From 13 crystals of space group P4/mmm that contain carbon, find one with a density of 7.266 g/cm³, to within 0.400 g/cm³. Candidates are calculated singly with PET-OMat-S in UPET.

Already available for every candidate is its mean atomic mass:

```
candidate  mean atomic mass (u)
HfTiC2                    62.59
HfAlC2                    57.37
TaVCN                     64.48
TaWCN                     97.70
CdRe6GeC2                132.63
ZrAlC2                    35.56
TiNbCN                    41.70
Mn6AlCuC2                 44.42
CoIr3C                   129.52
Mn6ZnGeC2                 49.17
Hf2Fe4SnC                 88.89
AlFe6SnC2                 50.48
TiAlC2                    24.72
```

To choose the next candidate, use the trend seen earlier for crystals of space group P4/mmm that contain carbon: those with a higher mean atomic mass mostly have a higher density.

The search begins with TaVCN, which gives 10.530 g/cm³. Above the target: a lower mean atomic mass is needed, and ZrAlC2, at 35.56 u, gives 5.031 g/cm³. The straight line through the last two points meets the target at a mean atomic mass near 47.31 u. The candidate closest to this is Mn6ZnGeC2 (49.17 u): 7.363 g/cm³. That matches the target of 7.266 g/cm³, and the search stops after three runs.